We want the volume per atom of Si3Ge3N8 (R3) to come to 10.44 Å³, give or take 0.02 Å³, by changing the biaxial strain in the (0001) plane. Each run is a calculation with LDA in GPAW 26.7.0. Only the following settings are available for runs: -1.6, -0.8, 0, +0.8 and +1.6 %.

At 0 %, the starting point, the result is 10.32 Å³. Here stretching a crystal usually gives it more volume. With the value so far too low, that places the next run at +0.8 %, and the result there is 10.44 Å³. This result is close enough to the target of 10.44 Å³, and we stop here after two runs.